Picking from crystals that contain silicon the crystal closest to a target bulk modulus

We look among 14 crystals that contain silicon for one whose bulk modulus is 232.0 GPa, to within 6.0 GPa. Each candidate is calculated separately with GFN1-xTB in tblite.

Here is the mean nearest-neighbour distance of each candidate, known from earlier calculations:

\begin{tabular}{lrr}
\hline
candidate & structure & mean nearest-neighbour distance (Å) \\
\hline
SiGe & NiAs type & 2.6558 \\
Si6SnC & R3m & 2.1978 \\
SiGe & P6\_3mc & 2.4655 \\
Si5Sn & P31m & 2.4248 \\
SiGe2C5 & I-42m & 1.7389 \\
Si7Sn & I-42m & 2.4272 \\
Si2Ge3Sn & P3m1 & 2.4790 \\
TiSi3C4 & P-4m2 & 1.9203 \\
Si4GeSn & C222 & 2.4509 \\
Si5SnN8 & R-3m & 1.8479 \\
HfSi4C5 & R3m & 1.9520 \\
Si3GeC4 & P-43m & 1.9457 \\
Si7GeSn2 & Imm2 & 2.4526 \\
Si5PbN8 & Pm & 1.7810 \\
\hline
\end{tabular}

For crystals that contain silicon, earlier results point one way: a larger mean nearest-neighbour distance mostly comes with a lower bulk modulus. The choice of candidate follows this.

The first crystal calculated is Si7GeSn2. Result: 77.8 GPa. Too low. So next a crystal with a smaller mean nearest-neighbour distance: SiGe2C5, whose mean nearest-neighbour distance is 1.7389 Å. It gives 230.0 GPa. That settles it. This crystal is the one looked for.